Finding the biaxial strain in the (0001) plane at which MgZn2SeS2 (P3m1) reaches a given strain normal to the plane

At which biaxial strain in the (0001) plane does MgZn2SeS2 (P3m1) have a strain normal to the plane of 1.82 %, within 0.20 %? The calculations below, done with vdW-DF-C09 in SIESTA 5.4.2, answer this. The available settings for runs are -3, -1.5, +1.5 and +3 %, and no others.

I started at +3 %, which gives -1.99 %. The value so far is too low. Since a crystal that is stretched in a plane usually gets thinner across it, the next run was -1.5 %, which gave 1.08 %. The last two runs give a linear estimate of about -2.6 %. The next run is at -3 %, the nearest setting, and gives 2.23 %. The search ends without a setting inside the tolerance. -3 % and -1.5 % are neighbours, and 1.82 % falls between their results, yet both miss it. -3 % comes closest with 2.23 %. Interpolating linearly between the two gives about -2.5 % for 1.82 %.

The runs above, in the order they were done:

```
strain (%),normal strain (%)
3,-1.99
-1.5,1.08
-3,2.23
```